Calculations with PET-OMAD-S, run in UPET, are used to locate the biaxial strain in the (100) plane at which the volume per atom of TaVSi4 (P2) comes to 13.659 Å³, with a tolerance of 0.030 Å³. Calculations are available at -1, 0, +1 and +2 % and at no other settings.

We begin at +2 %, where the calculation yields 13.869 Å³. With the current result too high, the next step follows from the fact that stretching a crystal usually gives it more volume. That step is +1 %, and its value is 13.657 Å³. The target of 13.659 Å³ is thereby met within the tolerance, after two runs in all. An interpolation between the runs places the exact value of 13.659 Å³ at about +1.01 %.